Among 11 crystals of space group Cmmm, we want one with a transverse speed of sound of 2.000 km/s, give or take 0.080 km/s. The calculations use MACE-MPA-0 in MACE and treat one candidate per run. We already have the mean atomic mass for all candidates, as listed here.

```
candidate   mean atomic mass (u)
ErWO4                         69
TaSO                          76
LaNi4Pd                       80
HfTaCo4Ge4                    89
CoMo7                         91
NbAl6Mo                       44
In3Ni2Au                     110
ZrHf3N4                       85
Fe2CoCu                       59
ZrGeO4                        38
Hf2TiNbO8                     52
```

Among crystals of space group Cmmm, a higher mean atomic mass has mostly gone with a lower transverse speed of sound in earlier results, and the search uses this to choose the next candidate.

First up is LaNi4Pd, with a result of 2.490 km/s. Since the value is too high, we pick CoMo7, whose mean atomic mass is higher at 91 u. The calculation gives 3.017 km/s. The result for CoMo7 moved away from the target, against the rule of thumb, so the mean atomic mass is not all that counts. The search goes on. Since the value is too high, we pick In3Ni2Au, whose mean atomic mass is higher at 110 u. The calculation gives 2.012 km/s. This is the crystal the search was looking for.